At which pressure does the effective electron mass of GaB3N4 (Imm2) reach 0.383 mₑ, within 0.010 mₑ? Calculations with LDA in SIESTA 5.4.2 answer this. Prior to these runs, each structure was relaxed with r2SCAN+D3(BJ). The possible settings are 0, 2, 4, 6 and 8 GPa, and no others.

The first run, at 0 GPa, gives 0.560 mₑ. Since the first run was already at an end of the range and came out too high, all remaining settings lie on one side. 4 GPa is next and gives 0.418 mₑ. The step helped but fell short. A run further on, at 8 GPa, gives 0.355 mₑ. From a straight line through the last two runs, the estimate is 6.2 GPa. The run at 6 GPa, nearest to it, gives 0.383 mₑ. The target, 0.383 mₑ, is met within tolerance, and the search ends.

The table lists every run above in order.

```
pressure (GPa)  electron mass (mₑ)
0                            0.560
4                            0.418
8                            0.355
6                            0.383
```